Goal: a density of 9.11 g/cm³, within 0.60 g/cm³, among 9 crystals of space group Cmce. The density comes from PBE calculations in the unnamed code, one candidate at a time.

The mean atomic mass of each candidate is already known and is listed below.

| candidate | mean atomic mass (u) |
|---|---|
| Pt | 195 |
| HgH | 101 |
| H | 1 |
| O | 16 |
| Ge | 73 |
| Co | 59 |
| Al | 27 |
| Hf4N | 146 |
| Au | 197 |

The choice is guided by earlier results for crystals of space group Cmce. In these, crystals with a higher mean atomic mass mostly also have a higher density.

Pt is calculated first and gives 19.91 g/cm³. Too high, so I pick Ge, whose mean atomic mass is lower at 73 u. Its result is 5.62 g/cm³. A linear estimate from the last two results gives a mean atomic mass of about 103 u. The closest remaining candidate is HgH (101 u). Its result is 9.08 g/cm³. So this is the crystal that fits the target of 9.11 g/cm³. The search ends after three runs.